### A screen of crystals that contain yttrium for a given mean nearest-neighbour distance

We look for a mean nearest-neighbour distance of 2.1528 Å, within 0.0400 Å, among 16 crystals that contain yttrium. Each candidate is calculated separately. The method is PET-OMat-S, the program UPET. The table gives the known mean atomic mass of each candidate.

```
candidate           mean atomic mass (u)
YAl3N4 (Pmmm)                      28.23
YSc2Ga3N6 (C2)                     39.34
YScAlGaN4 (Pm)                     35.82
YAlGaN3 (Cc)                       37.94
Y2HgP2Br2 (R3m)                    85.74
YInAu (P-62m)                     133.57
YAlPt (P-62m)                     103.66
Ba4Y2ScAlSe10 (Cm)                 88.27
Y3Sc4AlN8 (Pm)                     36.60
Y2Sc4GaN7 (R3m)                    37.53
Y2Sc2InN5 (R-3m)                   45.26
YP (rock salt)                     59.94
Y2MnAlO6 (R-3)                     35.57
Y2GaInO6 (P-6m2)                   45.83
Y2MgAg2Sn (P3m1)                   89.43
Y2Sc2AlN5 (Cm)                     36.47
```

Earlier results for crystals that contain yttrium show a pattern. Those with a higher mean atomic mass mostly have a larger mean nearest-neighbour distance. We use this to choose the next candidate.

Our first choice is YScAlGaN4. The calculated mean nearest-neighbour distance is 1.9882 Å.

This lies below the target. So we move to a higher mean atomic mass. Y2Sc2InN5 has 45.26 u and gives 2.3381 Å.

Linear estimate puts the mean atomic mass at about 40.26 u, so YSc2Ga3N6 (39.34 u) is next. It gives 2.1503 Å.

So this is the crystal we were looking for.